A screen of single layers for a chosen work function

We search 9 single layers for one with a work function of 5.92 eV to within 0.06 eV, running PBE+D3(BJ) calculations in GPAW one candidate at a time. Earlier calculations give the mean nearest-neighbour distance of each candidate, listed below.

```
candidate   mean nearest-neighbour distance (Å)
HfTaTe4                                    2.82
HfSnSe4                                    2.69
CoO2                                       1.88
NbBiCl                                     2.70
MoSnS4                                     2.45
ZrTiTe4                                    2.80
TaMoSe4                                    2.56
ZrMoTe2Se2                                 2.66
Cu3Bi2                                     2.55
```

Among single layers, a larger mean nearest-neighbour distance has mostly gone with a smaller work function in earlier results, which helps us decide what to try.

The search begins with ZrMoTe2Se2, which gives 4.77 eV. We need to go up, so we try a smaller mean nearest-neighbour distance: MoSnS4 at 2.45 Å, which gives 5.88 eV. That lies close enough to 5.92 eV, so this is the crystal the search was meant to find.